Finding a given maximum zone-centre phonon frequency without LO shift among crystals of space group P4/mmm

We look for a maximum zone-centre phonon frequency without LO shift of 153.78 cm⁻¹, within 10.00 cm⁻¹, among 10 crystals of space group P4/mmm. Each candidate gets its own PET-OMAD-S calculation in UPET.

Below are the candidates with their bulk modulus, taken from earlier calculations.

```
candidate   bulk modulus (GPa)
SrCuO2                  119.48
MgZr2IN3                109.61
Hf2W2PbS6               102.66
GaAuBi2                  71.24
YInN2                   162.06
Cs2InAgI6                20.16
TiNb2Al                 127.62
Be2PtRu                 216.18
InAg6Pb                  86.33
Li2Mg3As2S               54.22
```

Earlier results for crystals of space group P4/mmm show that a higher bulk modulus mostly goes with a higher maximum zone-centre phonon frequency without LO shift. This guides the choice among these candidates. For the first candidate, YInN2, the maximum zone-centre phonon frequency without LO shift is 467.23 cm⁻¹. Since the result is too high, the next choice is Li2Mg3As2S, with a lower bulk modulus of 54.22 GPa. The calculation gives 407.44 cm⁻¹. The result is above the target, so we pick a crystal with a lower bulk modulus. This is Cs2InAgI6, with 20.16 GPa. It yields 157.31 cm⁻¹. This crystal meets the target. No further candidates are needed.